### Adjusting the pressure to set the lattice parameter a of LaAlO3 (cubic perovskite)

At which pressure does the lattice parameter a of LaAlO3 (cubic perovskite) reach 3.765 Å, within 0.003 Å? Calculations with PBE in GPAW 26.7.0 answer this. For this question the available settings are 0, 3, 6, 9 and 12 GPa, and the answer must be drawn from among them.

The search starts at 0 GPa, where the calculation gives 3.819 Å.

It helps here to recall that pressure usually shortens the lattice parameters. The value obtained so far is too high, so the next run uses 6 GPa, on the side this indicates, and yields 3.782 Å.

The last two runs, joined by a straight line, point to roughly 8.8 GPa. At 9 GPa, the nearest available setting, the result is 3.766 Å.

The target of 3.765 Å is thus met within the tolerance, and the search ends.